### Determination of the pressure that yields a prescribed mean nearest-neighbour distance in MoSi2 (I4/mmm)

The pressure at which the mean nearest-neighbour distance of MoSi2 (I4/mmm) reaches 2.583 Å, within 0.002 Å, is sought here by calculations with LAK in VASP. The settings considered here are restricted to 0, 3, 6 and 12 GPa.

The first run, at 0 GPa, yields 2.598 Å.

It is known that pressure usually brings the atoms closer together. With the current value too high, the calculation was therefore repeated at 6 GPa, which yielded 2.582 Å.

This meets the target: at 6 GPa, a value of 2.582 Å is obtained, after two runs in total.

Exactly 2.583 Å is estimated, by interpolation between the runs, to lie at about 5.62 GPa.